### Search over pressure for a target mean nearest-neighbour distance of YNiBi (half-Heusler)

The mean nearest-neighbour distance of YNiBi (half-Heusler) was to be brought to 2.728 Å, within 0.003 Å, by choice of the pressure. The runs used PBEsol in VASP 6.6.1. Only the settings 0, 2, 4 and 8 GPa were available for the runs.

At 0 GPa, the first run gave 2.767 Å. Because pressure usually brings the atoms closer together and the value so far was too high, the setting 2 GPa was tried next. It gave 2.748 Å. A straight line through the last two runs reached the target at about 4.1 GPa. The nearest setting available, 4 GPa, gave 2.730 Å. The value lay within the tolerance, which ended the search.